**Search among crystals of space group Pmma for a given density**

This search looked for a crystal among 12 crystals of space group Pmma whose density came to 16.5 g/cm³ within 0.3 g/cm³, calculating each candidate in turn with HSE06 in the unnamed code. For all candidates, the mean atomic mass had been known in advance:

\begin{tabular}{lr}
\hline
candidate & mean atomic mass (u) \\
\hline
ZrTaV4 & 79.32 \\
CoW & 121.39 \\
ZrHfTiAlN & 71.71 \\
VPt & 123.01 \\
IrW & 188.03 \\
NiMo & 77.32 \\
VWB4 & 46.34 \\
IrMo & 144.09 \\
TaVB4 & 45.86 \\
TiPd & 77.14 \\
TaNbN2 & 75.47 \\
RuW & 142.45 \\
\hline
\end{tabular}

Since earlier results for crystals of space group Pmma had mostly paired a higher mean atomic mass with a higher density, this relation was used to pick the next candidate.

1. CoW was calculated first and gave 15.9 g/cm³.
2. The value lay below the target. RuW, with a higher mean atomic mass of 142.45 u, was calculated next and gave 16.3 g/cm³.

This was the crystal that had been looked for, and the search ended.